Among 8 crystals of space group Cmmm that contain oxygen, we look for one with a band gap of 2.24 eV, within 0.02 eV, calculating the band gap with AM05 in Quantum ESPRESSO 7.5 for one candidate at a time. The mean nearest-neighbour distance of each candidate is known from earlier calculations and is listed below.

```
candidate,mean nearest-neighbour distance (Å)
HfTiO4,1.99
HfSnO4,2.08
ZrSnO4,2.09
HfSiO4,1.85
TiSnO4,1.98
GeSnO4,1.93
ZrHfO4,2.09
Ta2O5,1.94
```

For crystals of space group Cmmm that contain oxygen, earlier results indicate that the band gap is mostly larger where the mean nearest-neighbour distance is larger. We rely on this when choosing candidates.

1. The first candidate is ZrHfO4, with a band gap of 3.65 eV.
2. This is too high, so we turn to a crystal with a smaller mean nearest-neighbour distance: GeSnO4, whose mean nearest-neighbour distance is 1.93 Å. It gives 0.83 eV.
3. Drawing a straight line through the last two points, we expect the target at a mean nearest-neighbour distance of roughly 2.01 Å. HfTiO4, at 1.99 Å, is the nearest of those remaining and gives 2.16 eV.
4. Being below the target, this calls for a candidate with a larger mean nearest-neighbour distance. HfSnO4, at 2.08 Å, gives 2.24 eV.

This meets the target of 2.24 eV within the tolerance, so the search ends with this crystal.